## The hunt for a set density among crystals of two elements

Among 13 crystals of two elements, the aim is one with a density of 11.8 g/cm³, give or take 0.3 g/cm³. The density is calculated with PBE in VASP 6.6.1 for one candidate after another.

Already on hand for all candidates is the mean atomic mass, given below.

| candidate | mean atomic mass (u) |
|---|---|
| ZrRu (CsCl type) | 96.1 |
| Sb3O (P6_3/mmc) | 95.3 |
| SiC5 (P6_3/mcm) | 14.7 |
| Lu3Au (Im-3m) | 180.5 |
| Al2Pt (P-62m) | 83.0 |
| Li4Ru (I4/m) | 25.8 |
| Al4Pt (F-43m) | 60.6 |
| KRe (P6/mmm) | 112.7 |
| HfTa (P6_3/mmc) | 179.7 |
| SrCd (CsCl type) | 100.0 |
| SnO2 (P6/mmm) | 50.2 |
| PbO (I-42d) | 111.6 |
| WBi2 (CdI2 type) | 200.6 |

Previous results offer a hint for crystals of two elements: where the mean atomic mass is higher, the density is mostly higher too.

The first candidate is SiC5, and its density comes out as 2.2 g/cm³. Below the target, then. Next in line is Lu3Au, chosen for its higher mean atomic mass of 180.5 u, and it gives 10.8 g/cm³. Joining the last two results with a straight line points to a mean atomic mass of roughly 199.8 u. That makes WBi2, with 200.6 u, the next choice. It returns 11.8 g/cm³. This is the crystal the search was looking for, found after three runs.